Searching among crystals that contain tungsten for a chosen Debye temperature

This section searches 11 crystals that contain tungsten for one with a Debye temperature of 350.0 K, to within 9.0 K. Candidates are calculated one at a time with SevenNet-l3i5 in SevenNet 0.13.0. Earlier calculations give the mean nearest-neighbour distance for each candidate, as shown in the following table.

| candidate | mean nearest-neighbour distance (Å) |
|---|---|
| HfWO4 (Pc) | 2.076 |
| Hf3W3Si2C4 (P3m1) | 2.302 |
| Ta2W3C2N3 (Pm) | 2.193 |
| PtIrW2 (Pmm2) | 2.764 |
| InW6Sn (Pm-3) | 2.628 |
| AgIrW2 (Pmm2) | 2.764 |
| V2W3C2N3 (Pm) | 2.141 |
| ZrHfWN3 (P3m1) | 2.195 |
| NbWC (P3m1) | 2.141 |
| VW2N3 (R32) | 2.154 |
| TiW3Si5 (Cm) | 2.607 |

For crystals that contain tungsten, it is known from earlier results that the mean nearest-neighbour distance and the Debye temperature mostly move in opposite directions: those with a larger mean nearest-neighbour distance tend to have a lower Debye temperature. This served as a guide in choosing.

The first calculation is made for V2W3C2N3 and gives 556.3 K. As this is above the target, the next candidate is InW6Sn, whose mean nearest-neighbour distance of 2.628 Å is larger. Its calculation yields 250.8 K. This is too low, so a crystal with a smaller mean nearest-neighbour distance is tried next: Hf3W3Si2C4, whose mean nearest-neighbour distance is 2.302 Å. It gives 346.1 K. The result agrees with the target of 350.0 K within the tolerance, and the search among the crystals ends here.